We want to find, among 13 crystals that contain titanium, one whose density of states near the Fermi level is 0.39 states/eV per atom to within 0.03 states/eV per atom. Each candidate is calculated in turn with r2SCAN in VASP 6.6.1.

The following table gives the volume per atom of the candidates, as found in earlier calculations.

```
candidate   structure  volume per atom (Å³)
TiCo3Ru3Mo       P4mm                 12.68
TiPt           P2_1/m                 15.50
TiCu          WC type                 14.22
TiNi2Sn       Heusler                 13.98
Hf2Ti4CN        P-3m1                 15.05
TiWN2           P-6m2                 10.00
Ti2Cu5AgW2       P4mm                 14.15
Ti5CN4           I4/m                  9.65
TiTa2V2C5      I4/mmm                 10.20
Ti2VMoSi4        Pmmm                 14.02
TiAl2        fluorite                 19.77
BaSrTiNbO6       Pmmm                 12.95
ZrTi2N3         P-3m1                 10.38
```

Earlier results for crystals that contain titanium show that those with a larger volume per atom mostly have a higher density of states near the Fermi level. This guides the choice of the next candidate.

1. For TiCu, the first candidate, the result is 1.12 states/eV per atom.
2. The value lies above the target, so the next candidate should have a smaller volume per atom. We choose Ti5CN4 (9.65 Å³) and obtain 0.39 states/eV per atom.

With 0.39 states/eV per atom, Ti5CN4 reaches the target of 0.39 states/eV per atom, and we stop after two runs.